# Identification of a crystal with a specified ionisation energy among films with (001) faces

Among 11 films with (001) faces, the one with an ionisation energy of 7.1 eV, within 0.1 eV, is sought. The ionisation energy is calculated with PBE in the unnamed code for one candidate at a time.

Earlier calculations provide the mean nearest-neighbour distance for each candidate. These values are collected below.

| candidate | crystal structure | film | mean nearest-neighbour distance (Å) |
|---|---|---|---|
| PdTe2(001) | Pa-3 | 6.8 Å | 2.717 |
| GeO2(001) | rutile | 7.3 Å | 1.851 |
| GaInO3(001) | C2/m | 11.9 Å | 1.915 |
| Ba2MnO3(001) | C2/c | 12.7 Å | 2.194 |
| Sr2Ca3Br10(001) | – | 11 Å, Sr at the surface | 2.917 |
| PbSe(001) | rock salt | 9.4 Å | 3.011 |
| HfO2(001) | P2_1/c | 13.2 Å | 2.029 |
| RbF(001) | rock salt | 14.4 Å | 2.834 |
| SrMgO2(001) | Pnma | 11.4 Å | 2.101 |
| TaInO4(001) | P2/c | 5.2 Å | 1.916 |
| CaBr2(001) | – | 11 Å, Ca at the surface | 2.838 |

Earlier results for films with (001) faces show that those with a larger mean nearest-neighbour distance mostly have a lower ionisation energy. This is used to guide the choice of candidates.

1. The calculation of Sr2Ca3Br10(001) is carried out first and gives 6.0 eV.
2. The last result falls short of the target. A candidate with a smaller mean nearest-neighbour distance is therefore calculated: RbF(001) (2.834 Å), which yields 5.7 eV.
3. The result for RbF(001) moved away from the target, contrary to the rule of thumb, which shows that the mean nearest-neighbour distance is not the only factor. The search is continued. A smaller mean nearest-neighbour distance is sought in the next candidate because the last result lies below the target. This leads to Ba2MnO3(001), with 2.194 Å, which gives 2.2 eV.
4. Contrary to expectation, Ba2MnO3(001) gives a value further from the target. This indicates that the mean nearest-neighbour distance is not all that counts, and further candidates are considered. A smaller mean nearest-neighbour distance is sought in the next candidate because the last result lies below the target. This leads to GeO2(001), with 1.851 Å, which gives 7.1 eV.

The search ends here, since this crystal reaches the target of 7.1 eV within the tolerance after four runs.